Target: a density of 10.4 g/cm³, within 0.3 g/cm³. Candidates: 11 crystals of four elements. Method: r2SCAN in VASP, one candidate per run.

For guidance, the mean atomic mass of each candidate is given here.

| candidate | structure | mean atomic mass (u) |
|---|---|---|
| W4MoAs4C | P3m1 | 114.30 |
| ScCuSeO | Pmm2 | 50.87 |
| Sr2TaBiO6 | P2_1/c | 66.12 |
| TaWSi2Ge2 | C2 | 94.37 |
| Y2Au2GeSn | P3m1 | 127.18 |
| ScGaIn4N6 | P3 | 54.83 |
| Sc2AlIn3N6 | Amm2 | 45.45 |
| Si2GeSnO8 | P3 | 31.29 |
| CsLuTi2O6 | Amm2 | 49.96 |
| HfGeSnC | R3m | 95.46 |
| CaMgMo2N6 | Cm | 34.03 |

The choice draws on earlier results for crystals of four elements: there, a higher mean atomic mass usually comes with a higher density. First calculated is Sc2AlIn3N6: 6.5 g/cm³. The value falls short of the target, which points to a higher mean atomic mass. TaWSi2Ge2, with 94.37 u, gives 10.5 g/cm³. With this result, the crystal sought is found after two runs.